## Tuning the density of Al7Co4Ir (Pmmm) by biaxial strain in the (001) plane

The aim was to find the biaxial strain in the (001) plane that brings the density of Al7Co4Ir (Pmmm) to 5.68 g/cm³, within 0.01 g/cm³. I calculated it with PET-OMat-S in UPET 0.3.1. The answer has to come from runs at -1, -0.5, 0, +0.5 and +1 %, as I cannot run at any other setting.

At +1 %, the first run gives 5.63 g/cm³. So far the value is too low. Since stretching a crystal usually lowers its density, I moved to +0.5 %, which gives 5.68 g/cm³. I accepted this value, since it lies within the tolerance, and made no further runs.